At which biaxial strain in the (001) plane does the mean nearest-neighbour distance of BaSrTi2O6 (P4mm) come to 2.0912 Å, within 0.0020 Å? This is determined with PET-MAD-S 1.6 in UPET. No settings other than -0.8, 0, +0.8 and +1.6 % were considered in the runs.

The search is started at 0 %, which gives 2.0789 Å.

The result is too low, and stretching a crystal usually moves its atoms apart. The next setting is therefore +0.8 %, for which 2.0909 Å is obtained.

With this, the tolerance is satisfied. In total, two runs were made.